Finding the pressure at which MgAl2SnO6 (R32) has a desired lattice parameter c

Calculations with SCAN in VASP were used to locate the pressure at which the lattice parameter c of MgAl2SnO6 (R32) came to 12.3679 Å, within 0.0200 Å. Only the settings 0, 4, 8 and 12 GPa were available for the calculations.

The starting point was 0 GPa, with a result of 12.6807 Å. The result was too high, so the next setting was taken on the side indicated by the relation that pressure usually shortens the lattice parameters. 8 GPa was then calculated, giving 12.4599 Å. A linear estimate based on the last two runs gave about 11.3 GPa, and the next calculation was made at the nearest setting, 12 GPa. It gave 12.3603 Å. This value fell within the tolerance, so the search was concluded after three runs.